# Crystals of space group Amm2: screening by formation energy

Which of 10 crystals of space group Amm2 has a formation energy of -0.75 eV/atom, within 0.06 eV/atom? To answer this, the formation energy is computed for each candidate in turn, with r2SCAN in VASP 6.6.1.

The table below lists each candidate together with its mean atomic mass, which is already known.

```
candidate    mean atomic mass (u)
Lu3In2Pt3Sn                 162.1
MgCo3O4                      33.1
MnAl2Re3                    111.3
PdWMoSi3                     78.4
AlGaIn6S8                    65.1
NbAlPb2O6                    63.0
ScSn2BiO6                    58.7
Sr4In2PN                     78.1
K5PS4Cl2                     35.5
TaNb4N5                      62.3
```

Among crystals of space group Amm2, earlier calculations indicate that those with a higher mean atomic mass generally also have a higher formation energy, and the selection was made on this basis. PdWMoSi3 is calculated first and gives 0.01 eV/atom. To lower the result, a candidate with a lower mean atomic mass is selected: K5PS4Cl2 (35.5 u), giving -1.48 eV/atom. A linear estimate based on the two most recent results suggests a mean atomic mass near 56.5 u. Calculated next is ScSn2BiO6, the nearest remaining at 58.7 u, giving -1.71 eV/atom. ScSn2BiO6 does not follow the rule of thumb, as its result lies further from the target. Factors other than the mean atomic mass thus contribute. The search proceeds. Since the result is too low, Sr4In2PN is chosen next for its higher mean atomic mass of 78.1 u. Its calculated value is -0.71 eV/atom. Its value lies within the tolerance, and it is thus the crystal sought.